Target: a uniaxial stress of −0.547 GPa for Si9Sn (I-4m2), within 0.100 GPa. The strain along [001] under uniaxial stress is varied, and each run is calculated with PBEsol in Quantum ESPRESSO. Runs can be made at -1, -0.5, +0.5 and +1 % and at no other settings.

At +0.5 %, the first run yields 0.545 GPa. The current value is too high, and more stretching needs more tensile stress. The search therefore moves to −1 %, which yields −1.062 GPa.

A straight line through the last two runs reaches the target at about −0.52 %. The nearest available setting, −0.5 %, gives −0.536 GPa. The result meets the target of −0.547 GPa within tolerance, so the search stops here, after three runs.

All runs described above, in the order performed:

```
strain (%)  uniaxial stress (GPa)
0.5                         0.545
−1                         −1.062
−0.5                       −0.536
```